## Screening crystals that contain ruthenium by density of states near the Fermi level

We search 13 crystals that contain ruthenium for one with a density of states near the Fermi level of 0.814 states/eV per atom, within 0.020 states/eV per atom, and calculate the density of states near the Fermi level with r2SCAN in VASP 6.6.1 for one candidate at a time. Below, we list the mean atomic mass of each candidate, available before the search.

| candidate | structure | mean atomic mass (u) |
|---|---|---|
| Pd2Ir3RuSi3 | Amm2 | 108.3 |
| Zr3RuN4 | P-6m2 | 53.8 |
| Al5RuW2 | P4/mmm | 75.5 |
| Ba2TaRuO6 | Fm-3m | 65.3 |
| RuO3 | P6_322 | 37.3 |
| Ni3RuSiGe3 | Pm | 65.4 |
| CoRuSi2 | P4/mmm | 54.0 |
| Ni2Ir3RuSi3 | P3m1 | 97.7 |
| RuRe3 | P2_1/m | 164.9 |
| RuWN | P4/nmm | 99.6 |
| Co5RuW2 | Amm2 | 95.4 |
| IrRu3 | P-6m2 | 123.9 |
| Ba2HfRuO6 | P4/mmm | 65.0 |

The search relies on earlier results for crystals that contain ruthenium, in which a higher mean atomic mass mostly comes with a higher density of states near the Fermi level. First we calculate Ni2Ir3RuSi3 and obtain 0.647 states/eV per atom. The result is too low, so we move to a crystal with a higher mean atomic mass: IrRu3, with 123.9 u. It gives 0.738 states/eV per atom. The last value lies below the target, so the next candidate needs a higher mean atomic mass. We choose RuRe3 (164.9 u), which gives 0.821 states/eV per atom. This is the crystal in question, and the search ends after three runs.